This memo tracks a search over 10 crystals that contain tellurium. Target minimum direct gap: 0.231 eV, within 0.030 eV. Runs use MS2 in GPAW 26.7.0, one crystal at a time. The crystal structures were relaxed beforehand with PBE+D3(BJ).

The search starts from the known mean atomic mass of each crystal, listed here.

\begin{tabular}{lrr}
\hline
candidate & structure & mean atomic mass (u) \\
\hline
MoTeSe & R3m & 100.8 \\
MoTeSe & P-6m2 & 100.8 \\
Ga3Te2Se & C2/m & 90.6 \\
Bi2Te3 & R-3m & 160.2 \\
In8Te3Se3S2 & P3m1 & 100.1 \\
WMoTe2Se2 & P-6m2 & 115.5 \\
ScBi2SbTe4Se2 & Pm & 125.3 \\
InTe & P6\_3/mmc & 121.2 \\
Mo2Te2SeS & P3m1 & 93.0 \\
GaTe & P6\_3mc & 98.7 \\
\hline
\end{tabular}

Guide for the choice: among crystals that contain tellurium, a higher mean atomic mass has mostly come with a smaller minimum direct gap in earlier results.

Run 1 is ScBi2SbTe4Se2. The minimum direct gap comes out at 0.766 eV. Too high. We choose Bi2Te3, with a higher mean atomic mass of 160.2 u. It gives 0.252 eV. This is the crystal that was looked for. The search ends after two runs.